At which pressure does the lattice parameter a of NiSi3P4 (I-42m) reach 5.1334 Å, within 0.0050 Å? PBE calculations in VASP 6.6.1 answer this. The answer is limited to the computed settings, which are 0, 2, 4 and 6 GPa.

At 0 GPa, the starting point, the result is 5.2058 Å. The value so far is too high. Since pressure usually shortens the lattice parameters, the next run uses 2 GPa, which gives 5.1736 Å. Drawing a straight line through the last two runs puts the target near 4.5 GPa. The closest available setting is 4 GPa, which gives 5.1439 Å. Continuing in the same direction, the run at 6 GPa gives 5.1165 Å. Neither 4 GPa nor 6 GPa, two neighbouring settings, gives a result within the tolerance, although the target of 5.1334 Å lies between them. Setting 4 GPa is closer, with 5.1439 Å. The target would be reached at about 4.8 GPa on a straight line between the two.